We want the share of P replaced by Sb at which AlBPN (P3m1) has a mean nearest-neighbour distance of 1.773 Å, to within 0.004 Å. The runs below use r2SCAN in VASP. Keep in mind that the calculations are available at 0, 33.3, 66.7 and 100 % and at no other settings.

At 100 %, the result is 1.858 Å. Starting from an extreme setting, the first result was too high. Settings on that side are exhausted by definition, so we move inward to 66.7 %. The result there is 1.829 Å.

A straight line through the last two runs reaches the target at about 2 %. The nearest available setting is 0 %, which gives 1.772 Å. That result is close enough to the target, and the search ends.